For Al2Ga3SbAs4 (R3m), we look for the biaxial strain in the (0001) plane that brings the strain normal to the plane to 0.54 %, within 0.10 %. Each setting is calculated with GFN1-xTB, using tblite 0.8.0. The available settings are -1.6, -0.8, +0.8 and +1.6 %. Runs at other values are not possible.

We start at +1.6 % and obtain -1.02 %.
So far the result is too low. From physics we know that a crystal that is stretched in a plane usually gets thinner across it. Following that, the next run is at -0.8 %, which gives 0.53 %.
Since this lies within the tolerance, the setting is accepted and the search ends.